### Finding the pressure that gives TaPbSe2 (P-6m2) a chosen change in volume per atom

This section looks for the pressure at which TaPbSe2 (P-6m2) has a change in volume per atom of −4.94 %. A deviation of 0.20 % is allowed. The calculations use PBEsol in GPAW. Results can be computed for 1, 2, 3 and 4 GPa, but not for any other setting.

The search begins at 2 GPa. Here the result is −2.70 %. The first result is too high. It is not yet clear which way to go. To find out, a run at 3 GPa follows. It gives −3.91 %.

The last two runs define a straight line. This line reaches the target at roughly 3.9 GPa. The run at the nearest setting, 4 GPa, gives −5.04 %. The result matches −4.94 % within the tolerance. So the search stops after three runs.